For SiGeN2O (P2_1), the share of N replaced by S that gives a lattice parameter c of 5.59 Å, within 0.02 Å, is sought with PBEsol calculations in VASP. Runs can be made at 0, 8.33, 12.5 and 25 % and at no other settings.

At 0 %, the result is 5.39 Å.
The first run sat at the edge of the settings and fell short. Only one side is left to try. 8.33 % comes next and yields 5.60 Å.
That is close enough to 5.59 Å, within tolerance, so no further run is made.
Interpolation between the runs gives about 7.93 % for exactly 5.59 Å.